**Determination of the strain along [001] under uniaxial stress at which BaSrHf2O6 (P4/mmm) attains a target transverse strain**

For BaSrHf2O6 (P4/mmm), the strain along [001] under uniaxial stress giving a transverse strain of -0.086 %, with a tolerance of 0.020 %, was searched for. The calculations were carried out at the r2SCAN level using VASP 6.6.1. Only the settings -1, -0.5, +0.5 and +1 % can be used for the runs.

A first calculation was made at +1 %, yielding -0.188 %. So far the result is too low. It is known that a crystal that is stretched in one direction usually shrinks across it. Accordingly, -0.5 % is chosen as the next setting, and 0.096 % is obtained. According to a straight line through the last two runs, the target lies at about +0.46 %. The closest setting available, +0.5 %, gave -0.095 %. The tolerance is met, and the search is concluded with three runs in total.